Calculations with PBEsol in VASP are used to find at which biaxial strain in the (0001) plane the in-plane stress of ScGaN2 (P3m1) comes to -4.0 GPa, within 0.7 GPa. Runs are possible only at -3, -1.5, +1.5 and +3 %.

We start at -3 %. The result is -8.2 GPa. The value so far is too low. Since more stretching needs more tensile stress, the next setting is -1.5 %. It gives -3.8 GPa. This value is within the tolerance of the target. The search took two runs in total.